### Which of the crystals that contain indium reaches the wanted band gap

Which of 11 crystals that contain indium has a band gap of 0.372 eV, within 0.070 eV? The candidates were calculated one at a time with r2SCAN in VASP 6.6.1 to answer this. The calculations start from structures that had already been relaxed with PBE.

The candidates are listed below together with their mean atomic mass, known in advance.

```json
[
  {"candidate": "YAl2InO6", "structure": "R32", "mean atomic mass (u)": 35},
  {"candidate": "In5As2P3", "structure": "R3m", "mean atomic mass (u)": 82},
  {"candidate": "GaInO3", "structure": "R-3c", "mean atomic mass (u)": 47},
  {"candidate": "In5Bi", "structure": "R-3m", "mean atomic mass (u)": 131},
  {"candidate": "ScAlIn2N4", "structure": "Pmmm", "mean atomic mass (u)": 45},
  {"candidate": "InB5P6", "structure": "Cm", "mean atomic mass (u)": 30},
  {"candidate": "AlGaIn2Sb4", "structure": "Fmm2", "mean atomic mass (u)": 102},
  {"candidate": "GaIn2AsP2", "structure": "P3m1", "mean atomic mass (u)": 73},
  {"candidate": "AlIn3", "structure": "P4/mmm", "mean atomic mass (u)": 93},
  {"candidate": "InAgAu2Sn", "structure": "P3m1", "mean atomic mass (u)": 147},
  {"candidate": "Zr4GaIn", "structure": "P-6m2", "mean atomic mass (u)": 92}
]
```

Since earlier results for crystals that contain indium mostly pair a higher mean atomic mass with a smaller band gap, candidates were chosen with this in mind.

1. AlGaIn2Sb4 is taken first, and its band gap comes to 0.268 eV.
2. Since the result lies below the target, the next candidate has a lower mean atomic mass. It is AlIn3, at 93 u, and it gives 0.000 eV.
3. That AlIn3 moves the result away from the target shows that the mean atomic mass is not the only factor at work, and the search carries on. As the result falls short of the target, In5As2P3, with a lower mean atomic mass of 82 u, is calculated next and gives 0.362 eV.

The value is close enough to 0.372 eV to identify this crystal as the one sought, after three runs.